Using r2SCAN in the unnamed plane-wave code, the elastic constant C44 is calculated for candidates from 9 crystals that contain manganese in turn until one lies within 3.00 GPa of 25.26 GPa. Earlier calculations provide the formation energy of all candidates. They are collected in the table below.

| candidate | structure | formation energy (eV/atom) |
|---|---|---|
| MnAl2Si | P6_3/mmc | −0.1961 |
| Zr12MnNiTe4 | P-62m | −0.5955 |
| Mn4Co3Pd | P4/mmm | −0.2250 |
| NbMnAlCo | F-43m | −0.2718 |
| SrMnWO6 | P312 | −2.5523 |
| Mn2ZnO6 | P-31m | −1.5661 |
| BaSrMn2F12 | R-3m | −3.3580 |
| MnCoF6 | R-3 | −2.5463 |
| MnNiF6 | R-3 | −2.5342 |

To steer the search, the trend from earlier results for crystals that contain manganese is used. Where the formation energy is higher, the elastic constant C44 is mostly higher as well.

MnCoF6 is calculated first and gives 55.87 GPa. Above target. Next is BaSrMn2F12, chosen for its lower formation energy (−3.3580 eV/atom), with the result 23.87 GPa. This is within the tolerance. The search ends after two runs with this crystal.